Which of 12 crystals that contain magnesium has a density of 3.829 g/cm³, to within 0.060 g/cm³? Candidates are calculated one after another with PBEsol in VASP.

The values of the mean atomic mass, known beforehand for all candidates, are given in the table below.

| candidate | mean atomic mass (u) |
|---|---|
| Mg3CdSe4 (P-43m) | 63 |
| Mg2Cd3Te5 (Imm2) | 102 |
| MgCdSn2O6 (R3) | 47 |
| LiMgIn2 (F-43m) | 65 |
| MgO2 (R-3m) | 19 |
| MgCd4Te5 (R3m) | 111 |
| MgAlGa3CdS8 (R3m) | 45 |
| LiMg14SbO16 (P4/mmm) | 23 |
| MgZnCd2As2I2 (Pm) | 90 |
| MgZn2CdTe4 (Cm) | 97 |
| MgHgAsBr (R3m) | 95 |
| MgCrO2 (P4/mmm) | 27 |

In earlier results for crystals that contain magnesium, those with a higher mean atomic mass have, for the most part, a higher density. The selection of candidates takes this into account.

1. The first candidate is MgZnCd2As2I2, whose density comes out as 4.760 g/cm³.
2. That is too high, so the next candidate has a lower mean atomic mass: MgCdSn2O6, at 47 u. It gives 6.433 g/cm³.
3. The result for MgCdSn2O6 runs against the expected trend, moving away from the target. The mean atomic mass therefore offers only partial guidance, and the search continues. With the value too high, MgO2 is chosen next for its lower mean atomic mass of 19 u. The calculation returns 3.121 g/cm³.
4. Too low. The search turns to MgAlGa3CdS8, whose mean atomic mass of 45 u is higher, and finds 3.835 g/cm³.

With this result inside the tolerance, the crystal sought has been found after four runs.